Finding the strain along [001] under uniaxial stress that gives SrY2Si2 (P4mm) the wanted uniaxial stress

At which strain along [001] under uniaxial stress does the uniaxial stress of SrY2Si2 (P4mm) reach 0.18 GPa, within 0.03 GPa? I answer this question with PBE calculations in GPAW 26.7.0. I can only run the calculation at the following settings: -2, -1, +1 and +2 %.

I start with a run at -1 % and obtain -0.17 GPa. My result is too low at this point. Since more stretching needs more tensile stress, the next setting should be +2 %. It gives 0.35 GPa.

If I draw a straight line through the last two results, it meets the target near +1.0 %. I run the closest available setting, +1 %, and obtain 0.17 GPa. The result is close enough to the target, so I end the search after three runs.